## A wanted mean nearest-neighbour distance within a set of crystals of space group Pmm2 that contain carbon

Here we search 12 crystals of space group Pmm2 that contain carbon for a mean nearest-neighbour distance of 2.12 Å within 0.01 Å. We run PET-MAD-S 1.6 calculations in UPET, one candidate after the other.

The mean atomic mass of all candidates is known beforehand and is given in the table.

```json
[
  {"candidate": "MgInB2C2", "mean atomic mass (u)": 30.8},
  {"candidate": "SiPb2C", "mean atomic mass (u)": 113.6},
  {"candidate": "TaSiSnC", "mean atomic mass (u)": 84.9},
  {"candidate": "Sn5C3", "mean atomic mass (u)": 78.7},
  {"candidate": "SnGeSiC", "mean atomic mass (u)": 57.9},
  {"candidate": "VWSiC", "mean atomic mass (u)": 68.7},
  {"candidate": "Ta2SiC", "mean atomic mass (u)": 100.5},
  {"candidate": "TiWC2", "mean atomic mass (u)": 63.9},
  {"candidate": "TaNbCN", "mean atomic mass (u)": 75.0},
  {"candidate": "TiCdSeC", "mean atomic mass (u)": 62.8},
  {"candidate": "Ge5C3", "mean atomic mass (u)": 49.9},
  {"candidate": "Si3Ge2PbC2", "mean atomic mass (u)": 57.6}
]
```

The search is guided by a trend seen in earlier results for crystals of space group Pmm2 that contain carbon, where a higher mean atomic mass mostly goes with a larger mean nearest-neighbour distance.

1. We start with TiWC2. Its mean nearest-neighbour distance is 2.18 Å.
2. Too high. We therefore choose Ge5C3, with a lower mean atomic mass of 49.9 u, and obtain 2.05 Å.
3. The linear estimate gives a mean atomic mass of about 57.4 u. The nearest candidate left is Si3Ge2PbC2, whose mean atomic mass is 57.6 u, and its result is 2.09 Å.
4. Fitting a straight line through the last two points, we aim for a mean atomic mass of about 63.4 u. That leads us to TiCdSeC (62.8 u), which gives 2.19 Å.
5. A straight line through the last two results puts the target at a mean atomic mass of about 59.2 u. Of the candidates left, SnGeSiC comes nearest, with 57.9 u, and it gives 2.12 Å.

So SnGeSiC is the crystal we were looking for, with 2.12 Å, found in five runs.